Using FLEUR with PBE, we looked for the pressure at which BaRuO3 (cubic perovskite) attains a maximum atomic spin moment of 0.697 μB, accepting results within 0.006 μB. We used structures that had previously been relaxed with PBEsol. Runs are available at 2, 4, 6 and 8 GPa and at no other settings.

The first run, at 2 GPa, gives 0.825 μB. Because the first run was already at a limit of the range and came out too high, the remaining choices all fall on one side. 4 GPa was next in line and produced 0.772 μB.

A straight line through the last two runs reaches the target at about 6.8 GPa. The nearest available setting is 6 GPa, which gives 0.731 μB. From a straight line through the last pair of results, the target should be reached near 7.7 GPa. The nearest setting available to us is 8 GPa, and it yields 0.697 μB. This is close enough to 0.697 μB to satisfy the tolerance, and the search stops at this point.